Goal: a minimum direct gap of 1.169 eV, within 0.090 eV. Candidates: 11 crystals of space group Cm. Method: PBE in the unnamed plane-wave code, one candidate per run. Each candidate's formation energy has been calculated before. The values are listed below.

```
candidate	formation energy (eV/atom)
ZnSnBi2O6	-1.2777
AlIn3B2P6	-0.0443
LaScTa2Se8	-1.0112
MgZn4CdO6	-1.5364
Ga5InP6	-0.3835
Mg7HgSe2S6	-1.2312
Y2GeSnO7	-2.5117
Zn4CdSnO6	-1.2272
Si7Ge4Sn	0.0575
AlGa2In3N6	-0.2560
AlGa4InN6	-0.4818
```

For crystals of space group Cm, a higher formation energy mostly means a smaller minimum direct gap. We use this to choose the next candidate.

We calculate Mg7HgSe2S6 first. It gives 1.861 eV. Above the target. Next candidate: AlGa4InN6, with a higher formation energy of −0.4818 eV/atom. Result: 1.531 eV. Since the result is too high, we choose a crystal with a higher formation energy. This is AlGa2In3N6, at −0.2560 eV/atom. Its result is 0.586 eV. A straight line through the last two results reaches the target at a formation energy near −0.3953 eV/atom. The closest candidate still left is Ga5InP6 (−0.3835 eV/atom), which gives 1.107 eV. That matches the target. The search stops here.